Looking through crystals of space group R3m for a target effective electron mass

We look for a crystal among 15 crystals of space group R3m whose effective electron mass is 0.146 mₑ, within 0.010 mₑ. The effective electron mass is calculated with LDA, using GPAW 26.7.0, for one candidate after the other.

From earlier calculations, the candidates have the following values of minimum direct gap.

```
candidate   minimum direct gap (eV)
GePbTeSe                        0.3
Sn4Se3S5                        0.4
GaBAsP                          1.2
CdPbSeS                         0.8
MoTeS                           1.3
GaInS2                          0.9
TiSi4C5                         1.5
HgPbS2                          0.9
AlInP2                          1.6
WTeS                            1.4
Al2CS                           1.7
MgPbSe2                         1.5
BiSbTe2S                        0.4
ZrHfNi2Sn2                      0.9
GaBSbAs                         0.8
```

Among crystals of space group R3m, earlier results suggest that the effective electron mass is mostly larger when the minimum direct gap is larger. The search makes use of this trend. First, we calculate WTeS. The result is 0.425 mₑ. The value lies above the target. We therefore choose a crystal with a smaller minimum direct gap, namely CdPbSeS (0.8 eV), which gives 0.203 mₑ. That is too high. Moving to a smaller minimum direct gap, we take BiSbTe2S, whose minimum direct gap is 0.4 eV. Its result is 0.258 mₑ. Against the rule of thumb, BiSbTe2S took us further from the target. The minimum direct gap is clearly not the only factor, so the search continues. Since the result is above the target, we look for a smaller minimum direct gap. GePbTeSe, at 0.3 eV, gives 0.144 mₑ. This crystal is the one we were looking for, so the search ends after four runs.